# Tuning the Debye temperature of CsBr (CsCl type) through the pressure

Which pressure puts the Debye temperature of CsBr (CsCl type) at 215.2 K, allowing 4.0 K either way? Runs with PBEsol in VASP provide the answer. Runs were possible at a fixed set of values, namely 0, 2, 4 and 8 GPa.

The search begins at 4 GPa, which gives 187.3 K. Too low, then. One point alone does not reveal the direction, so the next run is at 8 GPa. It returns 213.6 K. That counts as a match for 215.2 K. The search stops after two runs.